### Finding the strain along [11-20] under uniaxial stress that gives Mg3Zn2CdO6 (P3m1) a chosen uniaxial stress

For Mg3Zn2CdO6 (P3m1), we want to find the strain along [11-20] under uniaxial stress at which the uniaxial stress comes to 1.0 GPa, within 0.1 GPa. We answer this with calculations using PBE in VASP. The settings available to us are limited to -1, -0.5, +0.5 and +1 %, so the search has to stay within these values.

To start, we run the calculation at +0.5 %. It gives 0.5 GPa.

The value so far is too low. We know that more stretching needs more tensile stress, so the next setting should lie on the side this points to. We try +1 %, which gives 1.0 GPa. We have reached 1.0 GPa within the tolerance, and the search ends here.